We look for the pressure at which GaB2SbN2 (Cm) has a lattice parameter a of 6.8601 Å, within 0.0080 Å, using rVV10 in VASP. Only the settings 0, 2, 4 and 8 GPa are available for runs.

Our first run is at 2 GPa. It yields 6.7935 Å. So far the result is too low, and pressure usually shortens the lattice parameters. That points to 0 GPa as the next setting. It gives 6.8648 Å. That is close enough to the target of 6.8601 Å, and the search stops. By interpolation, the setting for exactly 6.8601 Å is about 0.13 GPa.